Here we search among 10 crystals of space group R-3m for a crystal with a density of 3.483 g/cm³, give or take 0.300 g/cm³. Each candidate is calculated separately with PBEsol in GPAW. Before calculating anything, we collect the known mean atomic mass of every candidate in a table.

```
candidate,mean atomic mass (u)
Ba2NCl,81
CaTa4Sn3O14,61
Ca2AsBr,59
LiScF4,21
Zr3Sn3N8,53
Nb7Ni6,77
Sr2PdPt3,144
BaBeTe2,100
Ta8C5,116
Mo2SiC,58
```

Earlier results for crystals of space group R-3m show that those with a higher mean atomic mass mostly have a higher density as well, and we can use this to guide our choice.

We begin with Nb7Ni6, whose density comes out as 9.133 g/cm³. Since the result is too high, the next candidate should have a lower mean atomic mass. LiScF4, at 21 u, gives 3.217 g/cm³. Since this result falls within the tolerance, we have found the crystal that matches 3.483 g/cm³, after two runs.